Using r2SCAN+rVV10 in VASP, I calculate the maximum atomic spin moment of 11 crystals of space group R3m one at a time until one reaches 2.104 μB within 0.080 μB. For the structures, I used the result of a relaxation with PBEsol done before these runs. I list below the known density of states near the Fermi level of the candidates, as obtained in earlier calculations.

| candidate | DOS within 0.2 eV of the Fermi level (states/eV per atom) |
|---|---|
| Ni2CuRu | 1.07 |
| CoNi2Cu | 0.91 |
| BiFeO3 | 0.34 |
| ZnCoTe2 | 0.46 |
| Co3PtRh | 0.86 |
| CoNi2Ru | 1.13 |
| InFeO3 | 0.44 |
| Co3Sn2TeSe | 0.45 |
| ZnFeTe2 | 0.44 |
| FeCoNi2 | 0.91 |
| AlFe4Pd2Bi | 0.41 |

In earlier results for crystals of space group R3m, the maximum atomic spin moment mostly went down when the density of states near the Fermi level went up. This guides the search.

The first candidate is InFeO3, with a maximum atomic spin moment of 3.346 μB.

That is too high, so I take a crystal with a higher density of states near the Fermi level next: Co3PtRh, whose density of states near the Fermi level is 0.86 states/eV per atom. It gives 2.051 μB.

The result lies within the tolerance, so this crystal is the one sought.